Choosing the strain along [11-20] under uniaxial stress at which MgCd3Te4 (P3m1) attains a required minimum direct gap

We want the strain along [11-20] under uniaxial stress at which MgCd3Te4 (P3m1) has a minimum direct gap of 1.51 eV, within 0.01 eV. To find it, runs are made with LAK in VASP. The crystal structures had been relaxed beforehand with another method, PBE. Only the settings 0, +1, +2 and +3 % are available for calculation.

We begin at 0 %, which gives 1.60 eV. With the first setting already at the limit of the range and its result too high, every remaining candidate lies on one side. Next in line is +1 %, with a result of 1.57 eV. The last two points, joined by a straight line, reach the target at about +3.0 %. The closest available setting, +3 %, gives 1.51 eV. The value lies inside the tolerance, so the search finishes with three runs.